The aim is to identify one of 14 crystals that contain phosphorus with a volume per atom of 14.547 Å³, accurate to 1.000 Å³, and MACE-MPA-0 calculations in MACE are carried out candidate by candidate.

The table below gives the mean atomic mass of each candidate, which is known beforehand.

| candidate | structure | mean atomic mass (u) |
|---|---|---|
| K4ZnAsP | R3m | 46.81 |
| Ga2InP3 | C222_1 | 57.86 |
| B2AsPO8 | I-4 | 21.29 |
| Ga6AsP5 | Pmm2 | 54.01 |
| AlGa5P6 | P3m1 | 46.79 |
| Mn4CoP | P4/mcc | 51.61 |
| TaMnP2 | P-3m1 | 74.46 |
| B4P3N | Pm-3m | 18.77 |
| BaMn2P2 | I4/mmm | 61.83 |
| Sr4Bi3Sb4P | I4mm | 124.62 |
| Zn3P2 | Ia-3 | 51.62 |
| AlIn4P5 | R3m | 64.11 |
| Ga4SbAsP2 | R3m | 67.19 |
| RbPH2O4 | Fdd2 | 22.81 |

Among crystals that contain phosphorus, earlier results indicate that a higher mean atomic mass mostly goes together with a larger volume per atom, which served as a guide in selecting the next candidate.

AlGa5P6 is taken as the first candidate and yields 20.973 Å³. The value lies above the target, which points to a candidate whose mean atomic mass is lower. For RbPH2O4, with 22.81 u, the result is 13.876 Å³. As this result meets the target within the tolerance, this crystal is the one being looked for, and the search was complete after two runs.